Out of 13 crystals of four elements, we want the one with a minimum direct gap of 2.5 eV, give or take 0.2 eV. Each candidate gets its own PBE0 run in VASP 6.6.1. Before these runs, the structures had already been relaxed, using r2SCAN. For each candidate we already know the mean atomic mass. Here it is:

| candidate | mean atomic mass (u) |
|---|---|
| AlGaIn3N5 (R3m) | 51.1 |
| ScGe3H3O6 (R3m) | 27.8 |
| Ba2TiSnO6 (P4/mmm) | 53.7 |
| AlIn5As5P (Pm) | 83.9 |
| Cs2BaV4O12 (P4/mmm) | 42.0 |
| AlInSbAs (P3m1) | 84.6 |
| ScAl2GaO6 (P-3m1) | 26.5 |
| TiSnPb2O6 (P4/mmm) | 67.7 |
| AlGa3InSb5 (R3m) | 96.0 |
| Ca2ScNbO6 (P4/mmm) | 31.4 |
| Hf2TiGeO8 (Cm) | 50.5 |
| BaSn2PbO6 (P4/mmm) | 67.8 |
| Na3ScCl4F2 (I4/mmm) | 29.4 |

We look at earlier results for crystals of four elements. Those with a higher mean atomic mass mostly show a smaller minimum direct gap. So we choose with that in mind.

1. Let's begin with Hf2TiGeO8. We get 5.4 eV.
2. Too high. So next we want a higher mean atomic mass. That's AlInSbAs, at 84.6 u. It gives 0.8 eV.
3. From the last two points, a straight line gives a mean atomic mass of roughly 72.0 u. BaSn2PbO6 is closest among the rest, at 67.8 u. We get 4.2 eV.
4. The straight line through the last two results hits the target near 76.2 u in mean atomic mass. Of the crystals left, AlIn5As5P is nearest, with 83.9 u. It comes out at 1.4 eV.

So the search ends without a match. From what we have seen, and from the rule we used, the right crystal would have its mean atomic mass between 67.8 u and 83.9 u. No remaining candidate has that. The closest was AlIn5As5P, with 1.4 eV.